Choice of a crystal with a prescribed band gap from crystals that contain zinc

This section looks among 14 crystals that contain zinc for one whose band gap lies within 0.1 eV of 3.4 eV. Each candidate was calculated in turn with LDA in GPAW 26.7.0. I took the structures from an earlier relaxation with PBE.

The candidates and their known mean atomic masses are as follows.

| candidate | mean atomic mass (u) |
|---|---|
| ZnNiSb2 (P-3m1) | 91.9 |
| ZnCO3 (R-3c) | 25.1 |
| Zn3TeSeS (Cm) | 72.5 |
| MgZn2O3 (Imm2) | 33.8 |
| ZnBe3Se3S (R3m) | 45.2 |
| Ca2ZnSn (Amm2) | 66.1 |
| Zr2VZn3 (R-3m) | 71.6 |
| KMg3ZnAsO3 (Amm2) | 33.4 |
| CeYZn2Cu2P4 (Pm) | 61.1 |
| ZnGa4CdO8 (F-43m) | 41.8 |
| ZnSe2 (Pa-3) | 74.4 |
| ZnCuO2 (P3m1) | 40.2 |
| ZnIn4CdO8 (F-43m) | 54.6 |
| KZn4AsO3 (P-6m2) | 47.1 |

In earlier results for crystals that contain zinc, those with a higher mean atomic mass mostly had a smaller band gap. I relied on this when choosing the next candidate.

1. A first calculation for KZn4AsO3 gave 0.0 eV.
2. With the result too low, a lower mean atomic mass was called for, and KMg3ZnAsO3 (33.4 u) came next, giving 0.7 eV.
3. As the result was below the target, the next candidate needed a lower mean atomic mass. ZnCO3, with 25.1 u, gave 3.4 eV.

That places the crystal within the tolerance, and the search among the candidates ended there.